Sequential PET-OMat-S calculations in UPET are used to identify, among 9 crystals of space group P2/m, a crystal with a transverse speed of sound of 1.40 km/s within 0.06 km/s. Earlier calculations give the volume per atom of each candidate:

| candidate | volume per atom (Å³) |
|---|---|
| HfTiCr2N4 | 9.7 |
| CoNi2AuSn4 | 18.8 |
| NiAu3Sn4 | 22.0 |
| InCuAu2Sn4 | 24.3 |
| Al7Co | 15.1 |
| Co2NiAuSn4 | 18.7 |
| CrMoAs4 | 18.3 |
| MnFe2Ni3 | 11.4 |
| Ge3C | 18.1 |

Earlier results for crystals of space group P2/m show that a larger volume per atom mostly accompanies a lower transverse speed of sound. This trend guides the choice of candidates.

The search starts with Ge3C: 2.92 km/s.

Since the result is too high, the next candidate has a larger volume per atom. InCuAu2Sn4, with 24.3 Å³, gives 1.04 km/s.

A straight line through the last two results places the target at a volume per atom of about 23.1 Å³. The closest remaining candidate is NiAu3Sn4 (22.0 Å³), which gives 1.42 km/s.

As this result lies within tolerance of the target value, this crystal is the one sought.